# Zr3TiO8 (I-42m): finding the biaxial strain in the (001) plane that gives a chosen mean nearest-neighbour distance

For Zr3TiO8 (I-42m), the aim is a mean nearest-neighbour distance of 2.008 Å within 0.002 Å. The biaxial strain in the (001) plane is varied, and each setting is calculated with PBE in the unnamed plane-wave code. We were able to run the calculations at -1, 0, +1 and +2 %, and at no other settings.

A first calculation at 0 % gives a value of 1.988 Å.

Because stretching a crystal usually moves its atoms apart, a result that is too low tells us which side of the range to try next. We therefore choose +2 % and obtain 2.009 Å.

This lies within the tolerance, which completes the search.